**Pressure as a means to set the lattice parameter a of Pd6Si2Ge (P-6)**

We determine, with PW91 in VASP 6.6.1, the pressure at which Pd6Si2Ge (P-6) attains a lattice parameter a of 6.616 Å to within 0.004 Å. The accessible settings are restricted to 0, 3, 6 and 9 GPa.

A first calculation at 0 GPa yields 6.646 Å. With the value too high, the next step follows from physics: pressure usually shortens the lattice parameters. Hence 3 GPa, giving 6.615 Å. This is within tolerance, and the search ends. An exact 6.616 Å would follow at about 2.90 GPa, interpolated between runs.